This entry searches 15 point defects in crystals that contain scandium for one with a defect formation energy of 11.870 eV, within 0.400 eV. Each candidate is calculated in turn with PBE in VASP. Earlier calculations already give the outward shift of the neighbours for every candidate, as listed here.

| candidate | crystal structure | defect | mean outward shift of neighbours (Å) |
|---|---|---|---|
| Ba6NaSc | P-6m2 | Na-on-Ba antisite (site 1 of 2), cell of 24 atoms | 0.0 |
| Sc2TiSiO7 | Cm | O vacancy (site 4 of 5), cell of 32 atoms | 0.0 |
| Sc2GaN3 | Immm | Ga-on-Sc antisite, cell of 30 atoms | 0.0 |
| YSc4N5 | C2/m | Sc vacancy (site 2 of 2), cell of 29 atoms | 0.2 |
| ScAlCu2O4 | P-3m1 | O vacancy (next to 3 Al and 1 Cu), cell of 31 atoms | −0.1 |
| Sc5InN6 | P2/m | Sc vacancy (site 1 of 3), cell of 23 atoms | 0.1 |
| ScAlO3 | R3c | Al vacancy, cell of 39 atoms | 0.2 |
| Sc2In | P6_3/mmc | Sc vacancy (11-fold site), cell of 35 atoms | −0.1 |
| Sc4AlN5 | C2/m | Al-on-Sc antisite (site 1 of 2), cell of 30 atoms | −0.1 |
| ScPt3 | Cu3Au type | Pt-on-Sc antisite, cell of 32 atoms | 0.0 |
| YSc3O6 | R3 | Sc vacancy (site 1 of 3), cell of 39 atoms | 0.3 |
| ScGaN2 | R-3m | Ga vacancy, +1% biaxial strain in the (0001) plane, cell of 27 atoms | 0.2 |
| YSc2InN4 | I-4m2 | Y vacancy, cell of 31 atoms | 0.1 |
| ScInN2 | R-3m | In vacancy, cell of 31 atoms | 0.1 |
| Sc2Al3InN6 | Amm2 | N vacancy (site 5 of 6), cell of 23 atoms | 0.0 |

As a guide, earlier results show that point defects in crystals that contain scandium with a larger outward shift of the neighbours mostly have a higher defect formation energy. Starting with the Y vacancy in YSc2InN4, the calculation gives 8.589 eV. That is below the target. Next comes the Al vacancy in ScAlO3, with a larger outward shift of the neighbours of 0.2 Å, and it gives 11.642 eV. This crystal is within the tolerance, and the search is complete.